Using PBE in GPAW, I searched for the biaxial strain in the (100) plane that gives Ga3AlAs4 (Pmm2) a mean nearest-neighbour distance of 2.5074 Å, within 0.0020 Å. I could only run the calculations at -2, -1, 0, +1 and +2 %.

Starting at 0 %, I get 2.4896 Å.
The value so far is too low. Since stretching a crystal usually moves its atoms apart, I moved to +2 %, which gave 2.5062 Å.
It meets the target of 2.5074 Å within the tolerance, so I made no further runs.